At which share of In replaced by Pb does the lattice parameter a of In2Ru (P4/mmm) reach 4.64 Å, within 0.01 Å? Calculations with r2SCAN in the unnamed code answer this. Calculations are available only at the following settings: 0, 25, 50, 75 and 100 %.

At 100 %, the first calculation gives 4.74 Å.

Since the first run already sat at one end of the range of settings and its value was too high, the remaining candidates all lie on one side of it. Of these, 50 % comes next, and it gives 4.64 Å.

This lies close enough to the target, and we stop here.